To answer at which pressure the maximum zone-centre phonon frequency without LO shift of Ba2HfO4 (I4/mmm) reaches 580 cm⁻¹ within 4 cm⁻¹, runs with PBE in VASP 6.6.1 are carried out. Only the settings 0, 4, 8 and 12 GPa were available for the runs.

The first run, at 0 GPa, gives 523 cm⁻¹. Because the opening run already used the outermost setting and came out too low, the search could move in one direction only. The next run used 4 GPa, with the result 544 cm⁻¹. The last two runs, joined by a straight line, place the target at about 10.9 GPa. At 12 GPa, the nearest setting to that, the result is 611 cm⁻¹. According to a linear estimate from the last two runs, the target lies near 8.3 GPa. The closest available setting, 8 GPa, gives 578 cm⁻¹. The tolerance is satisfied at this point, which concludes the search.